### Finding a target maximum zone-centre phonon frequency without LO shift among crystals of three elements

To find which of 9 crystals of three elements reaches a maximum zone-centre phonon frequency without LO shift of 431.1 cm⁻¹ within 20.0 cm⁻¹, the maximum zone-centre phonon frequency without LO shift is calculated for one candidate after another with PET-OMAD-S in UPET 0.3.1.

The table lists the bulk modulus of every candidate, taken from earlier calculations.

\begin{tabular}{lrr}
\hline
candidate & structure & bulk modulus (GPa) \\
\hline
VInO4 & Cmcm & 81.5 \\
Al4PN3 & P-43m & 157.5 \\
BaCaSi4 & P2/m & 57.5 \\
GePb5C4 & P3m1 & 72.5 \\
MgGeN2 & R-3m & 192.6 \\
Ta4WC5 & I4/m & 317.7 \\
Mg6GaSb & P-6m2 & 40.7 \\
Ca2CdSb & Amm2 & 38.3 \\
Al5AsP4 & Cm & 79.5 \\
\hline
\end{tabular}

Trend from earlier results, limited to crystals of three elements: higher bulk modulus, mostly higher maximum zone-centre phonon frequency without LO shift. Candidates are picked accordingly. The first candidate is MgGeN2, with a calculated maximum zone-centre phonon frequency without LO shift of 674.5 cm⁻¹. Since the value is above the target, a candidate with a lower bulk modulus follows: VInO4, at 81.5 GPa. Result: 922.1 cm⁻¹. VInO4 does not follow the rule of thumb: its result moved away from the target. Other factors besides bulk modulus play a part. To bring the value down, Ca2CdSb is taken next, with a lower bulk modulus of 38.3 GPa. It gives 171.1 cm⁻¹. The straight line through the last two results reaches the target at a bulk modulus of about 53.3 GPa, and BaCaSi4 (57.5 GPa) is closest among those left. It gives 433.2 cm⁻¹. The target value 431.1 cm⁻¹ is met by this crystal, and the search stops.